We look for a crystal among 10 crystals of space group Fm-3m with a formation energy of -1.491 eV/atom. A deviation of up to 0.050 eV/atom is accepted. Each candidate is calculated separately with VASP at the r2SCAN level.

The table below shows the mean nearest-neighbour distance for each candidate. These values come from earlier calculations.

```
candidate,mean nearest-neighbour distance (Å)
Na2YAgBr6,3.00
WPb3O6,2.19
Ba2ScBiO6,2.27
BaBiO3,2.33
K2TaBr6,2.81
Au3Pb,2.98
Sr2HfPbO6,2.23
Sr2ZrSnO6,2.22
K2NiF6,2.02
Cs2AgSbCl6,2.88
```

We pick candidates using earlier results for crystals of space group Fm-3m. In that group, mean nearest-neighbour distances and formation energies mostly rise together.

The search begins with K2NiF6, which gives -2.481 eV/atom.

Since the value is too low, we look for a larger mean nearest-neighbour distance. BaBiO3 has 2.33 Å. It gives -2.011 eV/atom.

The result is below the target. The next candidate should have a larger mean nearest-neighbour distance. We take K2TaBr6, whose mean nearest-neighbour distance is 2.81 Å, and get -1.565 eV/atom.

A straight line through the last two results puts the target at a mean nearest-neighbour distance of about 2.89 Å. Of the remaining candidates, Cs2AgSbCl6 comes nearest (2.88 Å). It gives -1.512 eV/atom.

This crystal matches the target within the tolerance. The search is done.